The target is a density of 8.683 g/cm³ for CoNi2Pt2Si4 (P3m1), within 0.005 g/cm³. The setting to vary is the strain along [0001] under uniaxial stress. Each run uses PBE in GPAW. Only the following settings can be computed: -1, -0.5, 0, +0.5 and +1 %.

We start at 0 %. The result is 8.710 g/cm³. The value so far is too high. We know that stretching a crystal usually lowers its density. The next setting is therefore +1 %. It gives 8.657 g/cm³. A linear estimate puts the target at about +0.51 %. The closest setting we can use is +0.5 %. This yields 8.683 g/cm³. This is within the tolerance. The search ends.